Here the goal is a band gap of 0.718 eV, to within 0.040 eV, and the candidates are 13 crystals that contain scandium. Using LDA in FLEUR, we calculate them one at a time. These calculations start from structures that had already been relaxed with another method, rev-vdW-DF2.

The mean atomic mass of every candidate is already known:

| candidate | mean atomic mass (u) |
|---|---|
| ScInGeTe4 (R3m) | 106.1 |
| ScGe2SbS5 (P3m1) | 52.5 |
| Sc2Ge2S5 (P-3m1) | 43.9 |
| ScBN2 (R3m) | 20.9 |
| ScSnSbTe4 (R3m) | 113.7 |
| Sc2Ge2Te5 (P3m1) | 97.0 |
| ScGaGe2Te5 (P3m1) | 99.8 |
| ScInGe2Te5 (P3m1) | 104.8 |
| ScGe2SbTe5 (P3m1) | 105.6 |
| Sc2Ge2Se5 (P-3m1) | 70.0 |
| Sc2GeSb2Te7 (P-3m1) | 108.3 |
| Sc2Ge2O5 (P-3m1) | 35.0 |
| Sc2Pb2Se5 (P-3m1) | 99.9 |

For crystals that contain scandium, earlier results show that mean atomic mass and band gap tend to move in opposite directions: a higher mean atomic mass mostly means a smaller band gap. We use this to pick the next candidate.

1. Our first calculation, for ScInGe2Te5, gives 0.000 eV.
2. That falls short of the target, which points to a lower mean atomic mass. The choice is Sc2Ge2Se5, with a mean atomic mass of 70.0 u, and it comes out at 0.713 eV.

That settles it: this crystal is the one we were after.